**Screening crystals that contain sulfur for a given effective electron mass**

We search 13 crystals that contain sulfur for an effective electron mass of 0.600 mₑ, within 0.020 mₑ, calculating one candidate at a time with LDA in GPAW. The geometries come from an earlier relaxation with rev-vdW-DF2. Earlier calculations give the minimum direct gap of each candidate:

| candidate | structure | minimum direct gap (eV) |
|---|---|---|
| Sn2SeS | P2_1/m | 0.7 |
| ScGe2SbS5 | P3m1 | 0.8 |
| Sn2Pb2Se3S | Pm | 0.8 |
| As4Te3S3 | Cm | 0.5 |
| ZrS2 | CdI2 type | 1.3 |
| MoS2 | P6_3/mmc | 1.7 |
| Ge2SbAsS5 | P3m1 | 0.5 |
| Ge8Te2Se5S | Pm | 0.6 |
| Zr2SeS3 | P3m1 | 0.9 |
| Pb4TeSe2S | Pm | 0.4 |
| Ge2SbS2I3 | Cmcm | 0.6 |
| SiSnS2F2 | Pmn2_1 | 1.7 |
| Ge3SnSe2S2 | Pm | 0.9 |

Previous work on crystals that contain sulfur shows that their minimum direct gaps and effective electron masses mostly increase together, which guides the selection. First comes Ge3SnSe2S2, whose effective electron mass is 0.343 mₑ. The result is below the target. We turn to ZrS2, whose minimum direct gap is larger at 1.3 eV, and obtain 0.561 mₑ. To raise the result, we choose MoS2, whose minimum direct gap of 1.7 eV is larger. The calculation gives 0.602 mₑ. This crystal is therefore the one sought, and the search ends after three runs.